Calculations with PBEsol in GPAW determine the strain along [111] under uniaxial stress that brings the maximum zone-centre phonon frequency without LO shift of Li3Bi (Fm-3m) to 350.05 cm⁻¹ within 1.00 cm⁻¹. Calculations can be run at -2.25, -1.5, -0.75 and 0 % and at no other settings.

The first run, at 0 %, gives 321.53 cm⁻¹.
With the value from the extreme setting too low, the search moves inward to −0.75 %, which gives 330.78 cm⁻¹.
The last two runs, joined by a straight line, put the target near −2.31 %. At −2.25 %, the closest setting available: 349.93 cm⁻¹.
The search is complete after three runs, as this result lies within tolerance.